**Reaching a set volume per atom in ZrN (rock salt) by varying the biaxial strain in the (001) plane**

Goal: find the biaxial strain in the (001) plane at which ZrN (rock salt) has a volume per atom of 12.415 Å³ (±0.020 Å³). All runs used PBE in Quantum ESPRESSO. Runs are only available at -0.75, 0, +0.75 and +1.5 %.

Starting at 0 %: 12.121 Å³. Stretching a crystal usually gives it more volume. With the current value too low, that points to +1.5 %, and the run there gives 12.407 Å³. That is close enough, so the search stops after two runs.